At which pressure does the band gap of Cs3AuS (Pm-3m) come to 1.02 eV, within 0.02 eV? Calculations with PBE in the unnamed plane-wave code are used to answer this. Calculations are available only at the following settings: -1, 0, 0.3, 0.7, 1.5, 3, 5, 7.5 and 10 GPa.

Starting at −1 GPa, the result is 1.29 eV. The first run was made at a setting at one end of the range, and its value was too high, so only settings on one side remain. The next run therefore uses 0.7 GPa, which gives 1.03 eV. This is within the tolerance, and the search ends after two runs.